Target: a band gap of 2.13 eV for CaS (rock salt), within 0.01 eV, reached by adjusting the pressure. Each run is a PBE calculation in Elk. The crystal structures had been relaxed with a different method, PBEsol, before these calculations. The available settings are limited to 0, 1, 2 and 4 GPa.

First, 2 GPa is tried, giving 2.20 eV.

The result exceeds the target. To learn the direction, a second run is made at 0 GPa. It gives 2.28 eV.

A straight line through the two latest results meets the target at about 3.8 GPa. The setting 4 GPa is taken as nearest and gives 2.13 eV.

This is within the tolerance of the target, and the search ends.

The table below lists the runs described above, in the sequence in which they were performed.

```
pressure (GPa)	band gap (eV)
2	2.20
0	2.28
4	2.13
```